Calculations with SCAN in GPAW are used to determine the pressure at which TaNbC2 (P-6m2) has a mean nearest-neighbour distance of 2.186 Å, within 0.002 Å. Calculations are available only at 0, 5, 10 and 20 GPa, so the question can be answered only for these settings.

A first calculation is made at 10 GPa and gives 2.205 Å. As the result is too high and pressure usually brings the atoms closer together, the search moves to 20 GPa. That run gives 2.186 Å. With 2.186 Å at 20 GPa, the target of 2.186 Å is met, and two runs were needed.